The aim is to find the strain along [001] under uniaxial stress at which the minimum direct gap of Y3Si6N11 (P4bm) reaches 4.300 eV, within 0.010 eV. Calculations with mBJ in VASP are used. The crystal structures were relaxed beforehand with PBE. Runs can be made at -2, -1, 0, +1 and +2 % and at no other settings.

At +1 %, the first run yields 4.125 eV. Too low, and the direction is not yet known. A probe at 0 % gives 4.192 eV. By linear estimate from the last two runs, the target lies at about -1.6 %. The run at -2 %, the nearest setting available, gives 4.304 eV. The result meets the target of 4.300 eV within tolerance, so the search stops here, after three runs.